Screening films with (11-20) faces for a chosen surface energy

The question is which of 9 films with (11-20) faces has a surface energy of 1.787 J/m², within 0.080 J/m². The surface energy is calculated for one candidate at a time with LDA in CP2K. The candidates and their mean nearest-neighbour distances, as obtained in earlier calculations, are as follows:

```
candidate        crystal structure   film  mean nearest-neighbour distance (Å)
SnC(11-20)                    R-3m  7.1 Å                                1.787
Al2PN(11-20)                  P3m1  8.6 Å                                1.961
SnPbTeSe(11-20)                R3m  4.4 Å                                2.784
CdSnTe2(11-20)                R-3m  6.5 Å                                2.895
VN(11-20)                  WC type  9.5 Å                                1.974
Al2In(11-20)             CdI2 type  7.5 Å                                2.782
HgZnTe2(11-20)                 R3m  6.7 Å                                2.627
GaAlN2(11-20)                 P3m1  4.8 Å                                1.825
LaNi2Si(11-20)                R-3m  8.0 Å                                2.422
```

For films with (11-20) faces, earlier results show that the surface energy is mostly lower where the mean nearest-neighbour distance is larger, so the search follows that trend.

First up is Al2In(11-20), with a result of 0.622 J/m². The result is too low, so a crystal whose mean nearest-neighbour distance is smaller comes next. That is HgZnTe2(11-20) (2.627 Å), which gives 0.319 J/m². The result for HgZnTe2(11-20) moved away from the target, against the rule of thumb, so the mean nearest-neighbour distance is evidently not all that matters. The search continues regardless. Being too low, this calls for a candidate with a mean nearest-neighbour distance that is smaller. VN(11-20), at 1.974 Å, gives 4.007 J/m². A linear estimate from the last two results points to a mean nearest-neighbour distance of roughly 2.367 Å. The nearest remaining crystal is LaNi2Si(11-20) (2.422 Å), and its result is 1.764 J/m². That matches the target of 1.787 J/m², and the search ends after four runs.